### Screening indium-doped crystals for a crystal with a given change in volume per atom

We search 16 indium-doped crystals for a change in volume per atom of 2.907 %, within 0.100 %, running PBE in Quantum ESPRESSO 7.5 for one candidate at a time.

For each candidate, the distance to the site's neighbours from earlier calculations is listed here.

```
candidate  crystal structure                                                              defect  mean distance to neighbours (Å)
LuNbSi2O8              I-4m2                                          In-doped, cell of 48 atoms                           1.9980
IrRu                    R-3m                                          In-doped, cell of 32 atoms                           2.7878
ZnCdHgS3                P3m1  In-doped, +2% biaxial strain in the (0001) plane, cell of 24 atoms                           2.5942
MgZnO2                  Ama2                                          In-doped, cell of 32 atoms                           2.1185
AlN              zinc blende                                          In-doped, cell of 54 atoms                           2.1058
HfGeO4                  Cmmm                                          In-doped, cell of 24 atoms                           2.1773
AlRu2Mo              Heusler                                          In-doped, cell of 32 atoms                           2.7264
SiGe             zinc blende                                          In-doped, cell of 54 atoms                           2.5785
MgZn5O6                   R3                                          In-doped, cell of 24 atoms                           2.1217
Al4RuMo                 Cmmm                                          In-doped, cell of 36 atoms                           2.9376
WSi2                  I4/mmm                                          In-doped, cell of 27 atoms                           2.7178
ZrO2                P4_2/nmc                                          In-doped, cell of 24 atoms                           2.1280
GaMo6As                 Pm-3                                          In-doped, cell of 32 atoms                           2.8344
SrTiO3      cubic perovskite                                          In-doped, cell of 40 atoms                           2.0962
LaAl2Ge2               P-3m1                                          In-doped, cell of 30 atoms                           2.7042
Sb                      R-3m                                          In-doped, cell of 32 atoms                           2.9745
```

For indium-doped crystals, earlier results show that the change in volume per atom is mostly smaller where the distance to the site's neighbours is larger. We let this guide the search. The first candidate is In-doped AlN, with a change in volume per atom of 1.579 %. The result is below the target, which points to a crystal with a smaller distance to the site's neighbours. For In-doped LuNbSi2O8, with a distance to the site's neighbours of 1.9980 Å, the value obtained is 3.418 %. The linear estimate from the last two results points to a distance to the site's neighbours near 2.0280 Å. The nearest remaining crystal is In-doped SrTiO3 (2.0962 Å), which gives 2.852 %. This is the crystal we were looking for, so the search ends here.